Picking one of the crystals that contain silver by its mean nearest-neighbour distance

We have 12 crystals that contain silver. We want one with a mean nearest-neighbour distance of 2.37 Å, give or take 0.03 Å. Each candidate is calculated separately with MACE-MPA-0 in MACE 0.3.16. Before starting, look at the mean atomic mass. The table gives it for all candidates.

```
candidate           mean atomic mass (u)
InAgS2 (Pna2_1)                    71.70
MgAg2SiS4 (P1)                     49.55
Sc2AgAuO4 (P-6m2)                  57.34
AgI (rock salt)                   117.39
Cr3Ag2TeSe4S2 (P3)                 73.28
In3CuAg2Au9 (P3m1)                159.77
AlInAg2Se4 (Ama2)                  84.18
TaAg2SbO6 (R-3)                    61.44
AlCu2Ag (P4mm)                     65.49
NaAgGeS3 (P2_1)                    49.95
CrAgS2 (R3m)                       56.00
AgSbS2 (R-3m)                      73.44
```

Earlier work on crystals that contain silver gives us a hint. If the mean atomic mass is higher, the mean nearest-neighbour distance is mostly larger as well. We follow this hint when choosing. Let us begin with CrAgS2. Its mean nearest-neighbour distance is 2.43 Å. The result is above what we want. We turn to MgAg2SiS4, which has a lower mean atomic mass of 49.55 u. Its calculation gives 2.28 Å. This result is too low. So we pick a crystal with a higher mean atomic mass. We choose NaAgGeS3, whose mean atomic mass is 49.95 u. It gives 2.36 Å. This crystal fits. The search is over.